Which pressure gives Na3CuI4 (R-3m) a mean nearest-neighbour distance of 3.07 Å, within 0.01 Å? Each run is a MACE-MPA-0 calculation in MACE. Calculations can be done at 0, 0.5, 1, 1.5 and 2 GPa only.

Starting at 0 GPa, the result is 3.12 Å. Current value: too high. It is known that pressure usually brings the atoms closer together. This points to 1 GPa as the next setting, and it gives 3.07 Å. That is near enough to 3.07 Å, so the search ends after two runs.